Which of the crystals that contain titanium has the degree of spin polarisation near the Fermi level I am after

Goal: among 8 crystals that contain titanium, one with a degree of spin polarisation near the Fermi level of 98.68 %, within 3.00 %. I run PBE in SIESTA on the candidates one after the other. All geometries come from an earlier relaxation with LDA.

I list the known mean atomic mass of every candidate here:

```
candidate,structure,mean atomic mass (u)
TiAlO3,R3c,24.6
HfTiFe2O6,R3,43.4
TiTaO4,P-4m2,48.8
Sr2TiMnS6,Fm-3m,47.0
TiGaO3,R3c,33.1
Sr2TiMnSe6,Fm-3m,75.2
TiNbO4,P-4m2,34.1
ScTiO3,R3c,28.2
```

I go by a trend among crystals that contain titanium: a higher mean atomic mass usually comes with a lower degree of spin polarisation near the Fermi level. First run: TiTaO4, with a degree of spin polarisation near the Fermi level of 82.49 %. Too low. I moved to HfTiFe2O6, whose mean atomic mass is lower (43.4 u), and got 51.14 %. With HfTiFe2O6 the result got further from the target, so the mean atomic mass alone does not decide it. To bring the value up I chose ScTiO3, whose mean atomic mass of 28.2 u is lower. Its result is 33.85 %. ScTiO3 went the wrong way, contrary to the rule of thumb. Clearly the mean atomic mass is not the only factor. To bring the value up I chose TiAlO3, whose mean atomic mass of 24.6 u is lower. Its result is 99.96 %. That matches 98.68 % within tolerance, so I have my crystal.